# How to screen sheets that contain bismuth for a target effective hole mass

Using r2SCAN in VASP, we will calculate the effective hole mass of 11 sheets that contain bismuth one by one until we find one at 1.70 mₑ, allowing a deviation of 0.03 mₑ. Earlier calculations give the minimum direct gap of each candidate, listed in the table below.

```
candidate	minimum direct gap (eV)
Pb3BiSb5Te12	1.25
BiSb5Te7Se2	0.99
ScBiSb2S6	1.82
BaBi2Te4	1.63
BiI3	3.06
GaBi2SbTe6	0.81
ScBiSb2Se6	1.63
ScBiSb2Te6	1.30
BiAs3Te3Se3	0.85
Sc5BiTe7Se2	1.03
ScBi2SbTe6	1.45
```

Among sheets that contain bismuth, those with a larger minimum direct gap have mostly shown a larger effective hole mass in earlier results. That rule guides the choice here.

We begin with BiSb5Te7Se2. Its calculated effective hole mass is 0.44 mₑ.

That falls short, so the next candidate is BiI3, with a larger minimum direct gap of 3.06 eV. Its result is 1.71 mₑ.

This crystal matches the target, which ends the search after two runs.